Here 17 films with (10-10) faces are screened for a work function of 3.7 eV, with a tolerance of 0.1 eV, by calculating one candidate after the other with PBEsol in VASP 6.6.1.

The table below lists the mean nearest-neighbour distance for each candidate, taken from earlier calculations.

```
candidate         crystal structure                     film  mean nearest-neighbour distance (Å)
ZrRu2(10-10)               P6_3/mmc                    4.4 Å                                 2.58
Ta2NbC3(10-10)                P-3m1                    5.4 Å                                 2.04
ZrAl2(10-10)               P6_3/mmc                    4.6 Å                                 2.71
Sc2Al(10-10)               P6_3/mmc                    8.4 Å                                 2.83
Tc(10-10)                       hcp                    9.4 Å                                 2.64
Re2N(10-10)                P6_3/mmc                    7.4 Å                                 2.11
Ta5NbN6(10-10)                P-62m                   13.5 Å                                 2.04
BaMg2(10-10)               P6_3/mmc                   11.4 Å                                 3.30
ZnInNiSn(10-10)                   –   7 Å, In at the surface                                 2.51
MnCoS2(10-10)                 P-3m1                    5.7 Å                                 2.22
CrFeSb2(10-10)                P-3m1                    3.4 Å                                 2.57
Rh7Ge2Pb5(10-10)                  –  11 Å, Ge at the surface                                 2.59
HfTa2N3(10-10)                    –   8 Å, Hf at the surface                                 2.16
NiTe(10-10)               NiAs type                    3.4 Å                                 2.56
Pt2Si(10-10)                  P-62m                   11.2 Å                                 2.40
CaCdPb(10-10)                 P-62m                    6.7 Å                                 3.05
NiTe2(10-10)              CdI2 type                    9.9 Å                                 2.50
```

Since earlier results for films with (10-10) faces show that a larger mean nearest-neighbour distance mostly comes with a smaller work function, that relation is used to decide which candidate to try.

The search begins with HfTa2N3(10-10), for which the work function is 3.9 eV. The result is too high, so a crystal whose mean nearest-neighbour distance is larger comes next. That is MnCoS2(10-10) (2.22 Å), which gives 5.2 eV. The result for MnCoS2(10-10) moved away from the target, against the rule of thumb, so the mean nearest-neighbour distance is evidently not all that matters. The search continues regardless. As the result lies above the target, the search continues with Sc2Al(10-10), where the mean nearest-neighbour distance is larger at 2.83 Å, and obtains 3.7 eV. This is the one we were after, which ends the search after three runs.